## Finding the pressure that gives Zn3As2 (Pn-3m) the wanted mean nearest-neighbour distance

For Zn3As2 (Pn-3m), we search for the pressure that gives a mean nearest-neighbour distance of 2.5311 Å within 0.0030 Å, calculating each setting with PET-OMAD-S in UPET. Keep in mind that calculations are available only at 0, 1.5, 3 and 6 GPa, so the answer has to be one of these settings.

At 6 GPa, the first calculation yields 2.4700 Å. So far the result is too low. Recall that pressure usually brings the atoms closer together. Following that, we try 3 GPa next and obtain 2.4961 Å.

Fitting a straight line to the last two results suggests -1.0 GPa. Rounding to the nearest available setting, we run 0 GPa and get 2.5307 Å. The target is met within the tolerance, and the search is complete.